This search covers 12 crystals that contain selenium. It seeks a minimum direct gap of 1.44 eV (tolerance 0.07 eV) and calculates it with HSE06 in VASP for one candidate at a time. Structural relaxation used a different method, PBE+D3(BJ).

Known mean atomic masses of the candidates:

\begin{tabular}{lrr}
\hline
candidate & structure & mean atomic mass (u) \\
\hline
ZnSe & wurtzite & 72 \\
ZrSe2 & Pa-3 & 83 \\
GaInSeS & R3m & 74 \\
ScSb3Te5Se & Pm & 113 \\
In8Te2Se5S & Pm & 100 \\
WSeS & P-3m1 & 98 \\
InSbTeSe2 & R3m & 104 \\
Bi6Te4Se3S2 & Cm & 138 \\
Sn3SeS5 & R3 & 66 \\
Se5S & C2 & 71 \\
W2SeS3 & P3m1 & 90 \\
Al4Te2SeS & P3m1 & 59 \\
\hline
\end{tabular}

Earlier results for crystals that contain selenium show that those with a higher mean atomic mass mostly have a smaller minimum direct gap. This guides the choice here.

The search starts with ZrSe2, which gives 0.52 eV.

Too low, so next is Al4Te2SeS, with its lower mean atomic mass (59 u). It comes out at 2.19 eV.

A linear estimate gives a mean atomic mass of about 70 u. The closest remaining candidate is Se5S, at 71 u, with 1.45 eV.

Se5S hits the target of 1.44 eV with 1.45 eV, after three runs.